The question was at which biaxial strain in the (110) plane the minimum direct gap of Y2ScInN4 (I4/mmm) reached 0.143 eV, within 0.020 eV. We answered it with PBE calculations in the unnamed code. The available settings were -2, -1, 0, +1 and +2 %. No others could be used.

First we tried 0 %. That gave 0.487 eV.

The value lay above the target. One run could not tell us which way to move. At +2 %, we got 0.150 eV.

That met the tolerance. The search was over after two runs.